# Among crystals that contain cadmium, a crystal with the right minimum optical phonon frequency

One of 9 crystals that contain cadmium is wanted with a minimum optical phonon frequency of 39.7 cm⁻¹, within 3.0 cm⁻¹. Candidates are calculated one at a time with MACE-MPA-0+D3(BJ), using MACE 0.3.16.

Each candidate comes with a known mean atomic mass, collected in the table below.

| candidate | structure | mean atomic mass (u) |
|---|---|---|
| Zn3CdSn2O6 | Pmm2 | 53.5 |
| HfCdCl6 | R3 | 63.0 |
| ZnGa4CdO8 | F-43m | 41.8 |
| Cd2SeS | P3m1 | 84.0 |
| Zn3BeCd4Se8 | Pm | 80.4 |
| Ga4CdSb4S | R3m | 91.0 |
| ZnCdTe2 | P3m1 | 108.2 |
| ZnCdSn2O6 | R3 | 51.1 |
| ZnCd3Cl8 | C2/m | 57.2 |

Past results for crystals that contain cadmium suggest that a higher mean atomic mass mostly comes with a lower minimum optical phonon frequency. The search leans on that tendency when picking candidates. The calculation begins with Ga4CdSb4S and returns 28.4 cm⁻¹. Since the value is below the target, the search moves to a crystal with a lower mean atomic mass, namely Cd2SeS (84.0 u), which gives 33.2 cm⁻¹. A straight line through the last two results puts the target at a mean atomic mass of about 74.5 u. Of the crystals left, Zn3BeCd4Se8 comes closest with 80.4 u, and it gives 23.7 cm⁻¹. Contrary to the rule of thumb, Zn3BeCd4Se8 lands further from the target, a reminder that the mean atomic mass does not tell the whole story. The search continues from here. Being too low, the result points towards a lower mean atomic mass, so HfCdCl6 is tried next. Its mean atomic mass is 63.0 u, and it yields 42.5 cm⁻¹. HfCdCl6 meets the target with 42.5 cm⁻¹, after four runs.